**Search over biaxial strain in the (001) plane for a set density of FeNi (P4/mmm)**

Target: a density of 8.62 g/cm³ for FeNi (P4/mmm), within 0.01 g/cm³. To get there, the biaxial strain in the (001) plane is changed and each run is calculated in VASP 6.6.1 with r2SCAN. We can set up runs at -1, -0.5, 0, +0.5 and +1 % and at no other setting.

First run at 0 %: 8.53 g/cm³. Current value too low. As stretching a crystal usually lowers its density, −1 % is the setting to try now. It gives 8.62 g/cm³. This meets the target of 8.62 g/cm³. Search ends.